CHGNet 0.3.0 calculations in the chgnet package locate the pressure that gives Ba2SrHf3O9 (P4/mmm) a lattice parameter c of 12.5171 Å, within 0.0080 Å. The setup permits calculations at 0, 1.5, 3, 4.5 and 6 GPa and at no other settings.

Starting at 0 GPa, the result is 12.5603 Å.

The current result is too high, and pressure usually shortens the lattice parameters. The search therefore tries 1.5 GPa next and obtains 12.5191 Å.

That result meets the tolerance, and the search ends after two runs.